### Finding the share of B replaced by Ga that gives BP (zinc blende) a target shear modulus

The question here is at which share of B replaced by Ga the shear modulus of BP (zinc blende) reaches 166.1 GPa, within 6.0 GPa. We answer it with PBEsol calculations in VASP. Calculations are possible at 0, 25, 50, 75 and 100 %, and at no other settings.

The first run, at 25 %, gives 112.5 GPa. We are below the target, but one run does not give us a slope. At 0 %, the next run gives 163.6 GPa. That is close enough to 166.1 GPa, and the search ends after two runs.